My goal was a band gap of 1.115 eV for MoN2 (P6_3/mmc), within 0.009 eV, by adjusting the strain along [1-100] under uniaxial stress. I did the calculations in SIESTA at the LDA level. Runs are possible only at 0, +0.8, +1.6 and +2.4 %.

I began with +1.6 %, which gave 1.090 eV. The result fell short of the target. I needed a second point to find the direction, so I tried +0.8 %. That gave 1.134 eV. I ended without a setting that works. +0.8 % and +1.6 % are adjacent settings whose results bracket 1.115 eV, yet both miss the tolerance. +0.8 % comes closest at 1.134 eV, and interpolating linearly puts the target near +1.15 %.